# Co2Ni2SiGe (P-6m2): pressure required for a target change in volume per atom

We seek the pressure at which the change in volume per atom of Co2Ni2SiGe (P-6m2) reaches −1.0 % within 0.1 %, using calculations with PBE in VASP 6.6.1. The accessible settings are limited to 2, 4, 6 and 8 GPa.

We start at 8 GPa, which gives −3.6 %. The value from the first run, made at an extreme setting, is below the target. The search therefore moves to the settings on one side, starting with 4 GPa, which gives −1.9 %.

From a straight line through the last two results, the target lies at about 1.9 GPa. We run at 2 GPa, the nearest setting available, and obtain −1.0 %. With −1.0 % at 2 GPa, the target of −1.0 % is reached after three runs.